### A search among crystals of space group Amm2 that contain oxygen for a chosen minimum direct gap

Calculations in SIESTA with vdW-DF-cx give the minimum direct gap of one candidate at a time. The search covers 11 crystals of space group Amm2 that contain oxygen. The target is 1.5 eV, within 0.1 eV.

Below is the formation energy of each candidate, taken from earlier calculations.

```
candidate	formation energy (eV/atom)
BaSrTi2O6	-3.513
BaHf2PbO6	-3.299
ZnSiO3	-2.267
NaLaHf2O6	-3.546
BaCaHf2O6	-3.678
NaLaZr2O6	-3.477
PbZrO3	-2.706
BaSrHf2O6	-3.746
ZnSnO3	-1.404
NbO2F	-2.878
ZnGeO3	-1.619
```

A rule from earlier results applies to crystals of space group Amm2 that contain oxygen. Those with a higher formation energy mostly have a smaller minimum direct gap. So the formation energy guides the choice.

The first candidate is NaLaHf2O6. Its minimum direct gap comes out at 3.7 eV. Above target, so the search turns to a higher formation energy. ZnSiO3 has -2.267 eV/atom and gives 3.1 eV. Too high. We move to a higher formation energy and pick ZnSnO3 (-1.404 eV/atom). The result is 0.5 eV. A straight line through the last two results puts the target at a formation energy of about -1.736 eV/atom. Of those left, ZnGeO3 comes nearest, at -1.619 eV/atom. It gives 1.5 eV. The result matches 1.5 eV within the tolerance. The search among the crystals stops here.